### Density among crystals that contain titanium

The search looks among 10 crystals that contain titanium for one with a density of 7.35 g/cm³ ± 0.08 g/cm³. Candidates are calculated one by one with PET-OMat-S in UPET 0.3.1. Already available is the mean atomic mass of every candidate, as shown below.

| candidate | structure | mean atomic mass (u) |
|---|---|---|
| BaTiO3 | C222_1 | 46.64 |
| Ti2TaSiC2 | P3m1 | 54.80 |
| ZrTiAs2 | P-6m2 | 72.23 |
| TiPt2Mo5 | P-4m2 | 114.72 |
| Hf2Ti2VSi3 | Pm | 73.49 |
| TiSn3O8 | C222 | 44.33 |
| Zr2Ti5C3N4 | R3m | 36.70 |
| Ti3Ni2Mo | P4/mmm | 59.49 |
| Ti2CN | P-3m1 | 30.44 |
| TiNbCrN3 | P3m1 | 39.13 |

Earlier results show a trend for crystals that contain titanium. Those whose mean atomic mass is higher mostly have a higher density, and this guides the selection.

First, BaTiO3 is calculated. Its density is 5.61 g/cm³. That is too low, so a crystal with a higher mean atomic mass comes next: Hf2Ti2VSi3, with a mean atomic mass of 73.49 u. It gives 7.38 g/cm³. The search therefore ends: this is the crystal sought.